You wanted to know which of the 15 crystals of two elements has a bulk modulus of 48 GPa, within 10 GPa. Since the bulk modulus has to be calculated for one candidate at a time, I ran them one after another with LDA in the unnamed plane-wave code.

From earlier calculations, the volume per atom of each candidate is already known, as the table below shows.

| candidate | structure | volume per atom (Å³) |
|---|---|---|
| TiH2 | I4/mmm | 6.8 |
| PbS | Cmcm | 24.2 |
| NiGe | Pnma | 12.7 |
| Ti3Al | P6_3/mmc | 15.6 |
| YAu | CsCl type | 21.7 |
| Be2C | antifluorite | 6.5 |
| TiSi2 | Fddd | 13.5 |
| MgO | P6_3/mmc | 10.7 |
| CoSn2 | I4/mcm | 17.3 |
| Mo2N | I4_1/amd | 11.6 |
| Ti2Ag | I4/mmm | 16.0 |
| TaC | rock salt | 10.7 |
| Al2Cu | P4/mmm | 15.4 |
| AlN | P6_3/mmc | 9.5 |
| Li2S | antifluorite | 14.4 |

Since earlier results for crystals of two elements show that a larger volume per atom mostly comes with a lower bulk modulus, I let this guide the choice. The first candidate was Al2Cu, with a bulk modulus of 106 GPa. To bring the value down, the next candidate needed a larger volume per atom, so I took CoSn2 (17.3 Å³), which gave 128 GPa. CoSn2 did not behave as the rule of thumb suggested and moved the result away from the target. Evidently the volume per atom is not the whole story, and I kept going. Since the result was above the target, I moved to YAu, with a larger volume per atom of 21.7 Å³, and got 105 GPa. This was too high, which called for a larger volume per atom. I chose PbS at 24.2 Å³, and the result was 46 GPa. That makes this crystal the one being looked for, and the search stops here.